Matching a required density among crystals of space group R-3

Which of 9 crystals of space group R-3 has a density of 7.71 g/cm³, within 0.10 g/cm³? The density is calculated with PET-OMAD-S in UPET 0.3.1 for one candidate at a time. The following table gives the known mean atomic mass of every candidate.

```
candidate  mean atomic mass (u)
Lu2ScAlO6                    52
TaNbAl10                     45
AlInS3                       48
AlInTe3                     105
AlInSe3                      76
ZnSiO3                       28
La3ScO6                      56
LiW6Se8                     116
InAg6AuS4                    91
```

Previous results for crystals of space group R-3 show mean atomic mass and density rising mostly together, those with a higher mean atomic mass having a higher density. This guides the selection.

The first candidate is AlInSe3, whose density comes out as 5.52 g/cm³.

The value falls short of the target, so the search moves to a higher mean atomic mass, taking LiW6Se8 (116 u). Its result is 9.67 g/cm³.

A straight line through the last two results suggests a mean atomic mass near 97 u. InAg6AuS4, at 91 u, is the nearest remaining candidate and yields 7.74 g/cm³.

This crystal meets the target, and the search ends after three runs.